# A search among crystals of space group R-3m for a given elastic constant C33

The task is to find, among 9 crystals of space group R-3m, a crystal with an elastic constant C33 of 370.5 GPa, within 10.0 GPa. Candidates are calculated one at a time with PET-OMAD-S in UPET 0.3.1.

The volume per atom of each candidate is known from earlier calculations and is listed below.

| candidate | volume per atom (Å³) |
|---|---|
| NaAg4Sb2 | 21.9 |
| SiGe3S8 | 18.3 |
| Ca4Li2PbBi | 27.8 |
| CoPtO2 | 10.1 |
| Ti3V2N5 | 8.9 |
| LiBiSe2 | 23.3 |
| Zr4NbN5 | 11.5 |
| CaPbS2 | 24.2 |
| Sr2CdHg4Sn | 25.4 |

Earlier results for crystals of space group R-3m show that a larger volume per atom mostly comes with a lower elastic constant C33. This trend guides the choice of candidates. First, LiBiSe2 is calculated. Its elastic constant C33 is 54.4 GPa. The value lies below the target, so Zr4NbN5, whose volume per atom is smaller at 11.5 Å³, is calculated next. It gives 372.3 GPa. This crystal therefore meets the criterion, and the search stops after two runs.